# Searching among crystals of three elements for a crystal with a chosen volume per atom

Which of 12 crystals of three elements has a volume per atom of 10.417 Å³, to within 0.700 Å³? The volume per atom is calculated for one candidate after another with r2SCAN+D4 in VASP.

For all candidates the mean atomic mass is known in advance, as the table shows.

| candidate | structure | mean atomic mass (u) |
|---|---|---|
| Ga2InSb3 | P6_3mc | 103 |
| In2AsP | P-4m2 | 84 |
| BiSbTe3 | P2/m | 143 |
| ZnSiN2 | R3m | 30 |
| InAu2Bi3 | P4/mmm | 189 |
| Bi2SeO2 | I4/mmm | 106 |
| GaIn3Te4 | P3m1 | 116 |
| Ga2SbAs | P3m1 | 84 |
| BiSbS3 | R3m | 85 |
| AlInP2 | P3m1 | 51 |
| LaClO | P4/nmm | 63 |
| CsCdSb | P4/nmm | 122 |

Earlier results for crystals of three elements show that those with a higher mean atomic mass mostly have a larger volume per atom. This guides the choice among the candidates.

For the first candidate, Ga2SbAs, the volume per atom comes out at 25.477 Å³.

Since the result is too high, ZnSiN2 is chosen next for its lower mean atomic mass of 30 u, and it gives 10.380 Å³.

Here the result is within the tolerance around the target 10.417 Å³, so this is the crystal sought.